### Antimony-doped crystals with a chosen substitution energy

Here we look for a crystal among 11 antimony-doped crystals with a substitution energy of 0.49 eV, within 0.10 eV, calculating the substitution energy with SevenNet-0 in SevenNet candidate by candidate. Earlier calculations already give the change in volume per atom for every candidate, as listed here.

```
candidate   crystal structure                      defect  change in volume (%)
Co2NiSi6                P-3m1  Sb-doped, cell of 36 atoms                   2.3
RuO2                 P4_2/mnm  Sb-doped, cell of 24 atoms                   2.2
Re3MoTe4S4                R3m  Sb-doped, cell of 48 atoms                   2.3
GePb              zinc blende  Sb-doped, cell of 32 atoms                   1.6
Ge3N4                   I-43d  Sb-doped, cell of 28 atoms                   2.7
Si5GeN8                   I-4  Sb-doped, cell of 28 atoms                   4.1
Li5GaTeN2              P4/mmm  Sb-doped, cell of 36 atoms                  -0.9
Ga5As3P2                  R3m  Sb-doped, cell of 40 atoms                   1.0
SnSiO4                 C222_1  Sb-doped, cell of 24 atoms                  -1.2
ZrHfGe2O8               I-4m2  Sb-doped, cell of 36 atoms                   1.9
Zn2SiO4                 I-42d  Sb-doped, cell of 28 atoms                   4.3
```

As a guide, earlier results show that antimony-doped crystals with a larger change in volume per atom mostly have a higher substitution energy.

First up is Sb-doped Ge3N4, with a result of 1.89 eV.

Since the result is above the target, a crystal with a smaller change in volume per atom comes next. Sb-doped Ga5As3P2, at 1.0 %, gives 0.61 eV.

Too high. Moving to a smaller change in volume per atom, the next choice is Sb-doped Li5GaTeN2 (-0.9 %), which yields 0.55 eV.

So this is the crystal in question, and the search stops after three runs.